Task: find the share of Cd replaced by Hg that brings the lattice parameter a of CdS (rock salt) to 5.461 Å. The result may deviate by 0.004 Å. We compute with r2SCAN in VASP 6.6.1. We can run the calculation at 0, 25, 50, 75 and 100 %, and at no other setting.

The first run is at 25 %. It gives 5.479 Å. This is too high. One run does not show which way to go. A second run at 50 % gives 5.498 Å. A linear estimate puts the target at about 1 %. The closest setting we can use is 0 %. This yields 5.460 Å. This matches the target of 5.461 Å within the tolerance. The search ends after three runs.

The runs are summarized in the following table. They appear in the order in which they were carried out.

```
share replaced (%)  a (Å)
25                  5.479
50                  5.498
0                   5.460
```